## Which of the sheets that contain sulfur meets a target ionisation energy

We look for the crystal among 9 sheets that contain sulfur whose ionisation energy is 5.842 eV, within 0.070 eV, and calculate the ionisation energy of one candidate at a time with PBE in PySCF. A prior relaxation with PBE+D3(BJ) supplies the crystal structures for these calculations. The table below collects the band gap of every candidate, taken from earlier calculations.

```
candidate          form  band gap (eV)
HfS2       single layer           1.34
SnS2       single layer           1.56
Au2WS4         2 layers           0.92
PtS2       single layer           1.85
WS2            5 layers           1.03
WSeS           4 layers           0.86
MoS2           3 layers           1.01
Mo2Se3S        2 layers           1.16
Hf3SeS5    single layer           1.20
```

Earlier results indicate that, within sheets that contain sulfur, the ionisation energy is mostly higher where the band gap is larger. This trend guides the selection.

The search starts with SnS2, whose ionisation energy comes out at 7.063 eV. That is too high, so the next candidate has a smaller band gap: MoS2, at 1.01 eV. It gives 5.225 eV. The last two results, joined by a straight line, reach the target at a band gap of about 1.19 eV. Next comes Hf3SeS5, the closest left at 1.20 eV, which gives 6.368 eV. The linear estimate from the two latest results points to a band gap near 1.11 eV. The closest remaining candidate is Mo2Se3S, at 1.16 eV, which yields 5.302 eV. No untried candidate has a band gap between 1.16 eV and 1.20 eV, the range in which the results so far and the guiding rule place the wanted crystal. The search therefore ends here, after four runs. It comes closest to the target of 5.842 eV with Hf3SeS5, at 6.368 eV.